A computational search of crystals of space group Imm2 for a specified estimated Vickers hardness

Using PET-MAD-S 1.6 in UPET, we calculate the estimated Vickers hardness of 13 crystals of space group Imm2 in sequence until one reaches 21.16 GPa within 0.40 GPa.

Earlier calculations give the bulk modulus of each candidate:

| candidate | bulk modulus (GPa) |
|---|---|
| Ga4InSb3P2 | 55.86 |
| GaInBSb3 | 57.77 |
| Al5Sb4P | 54.95 |
| Al2In3P5 | 69.66 |
| In5As3P2 | 59.17 |
| Al5As4P | 69.92 |
| Al3Sb2As | 55.40 |
| GaB2P3 | 130.83 |
| Ga2In3P5 | 68.92 |
| In5SbP4 | 59.20 |
| AlGa6InSb6As2 | 49.92 |
| Ga5Sb2As2P | 59.10 |
| B5SbP4 | 159.10 |

Prior data on crystals of space group Imm2 link a higher bulk modulus with a higher estimated Vickers hardness in most cases. This relation directs the search. First, GaB2P3 is calculated, yielding 15.36 GPa. Since the value lies below the target, we choose B5SbP4, a crystal with a higher bulk modulus (159.10 GPa). It returns 20.99 GPa. This crystal meets the target of 21.16 GPa within the tolerance, so the search stops here.